Calculations with PBEsol in Quantum ESPRESSO 7.5 are used to find the pressure at which the maximum zone-centre phonon frequency without LO shift of Ca3SbN (Pm-3m) comes to 360.9 cm⁻¹, within 2.0 cm⁻¹. The available runs cover 0, 1.5, 3 and 4.5 GPa and nothing in between.

We start at 0 GPa and obtain 317.0 cm⁻¹. The search began at one boundary of the settings, where the value proved too low. Moving to the only side left, it tries 3 GPa and finds 346.4 cm⁻¹. A straight line through the last two runs reaches the target at about 4.5 GPa. The nearest available setting is 4.5 GPa, which gives 360.1 cm⁻¹. The value meets the target of 360.9 cm⁻¹ within the tolerance. The search is complete after three runs.